Searching among crystals of space group I-42d for a target refractive index

The aim is to find which of 11 crystals of space group I-42d has a refractive index of 2.484, within 0.040. The refractive index is calculated for one candidate at a time with PBEsol in VASP.

The band gap of each candidate is known from earlier calculations and is listed in the table below.

```
candidate,band gap (eV)
MgHfN2,2.43
MgSiN2,3.36
ZnGeN2,1.60
B2PN,2.20
ScInN2,1.85
MgCdSe2,1.49
MgCdS2,2.10
AlAgS2,1.83
Mg2GeO4,3.26
MgCdTe2,1.50
NaBO2,6.12
```

For crystals of space group I-42d, earlier results show that a larger band gap mostly goes with a lower refractive index, and the choice of candidates followed this trend.

We start with MgCdTe2, which gives a refractive index of 2.624. Too high, so a crystal with a larger band gap is tried: MgCdS2, at 2.10 eV, which gives 2.238. The last two results give a linear estimate of about 1.72 eV for the band gap. Among the candidates left, AlAgS2 is closest with 1.83 eV, and its result is 2.471. The result matches the target of 2.484 within the tolerance, so this crystal is the one sought.